Sought: the biaxial strain in its plane that gives HfSeS (single layer) a band gap of 1.59 eV ± 0.02 eV. Method: HSEsol. Program: VASP. All structures had been relaxed with LDA before these calculations. Calculations are available only at 0, +0.75, +1.5 and +2.25 %.

At 0 %, the calculation yields 1.30 eV. The value from the first run, taken at the outermost setting, was too low. This left one side of the range open, and +1.5 % was tried next, with the result 1.53 eV. Right direction, insufficient step. Continuing to +2.25 % gives 1.64 eV. The target 1.59 eV lies between the results for +1.5 % and +2.25 %, which are adjacent settings. Neither is within the tolerance. Of the two, +2.25 % is closer (1.64 eV). A straight line between them gives about +1.91 % for the target.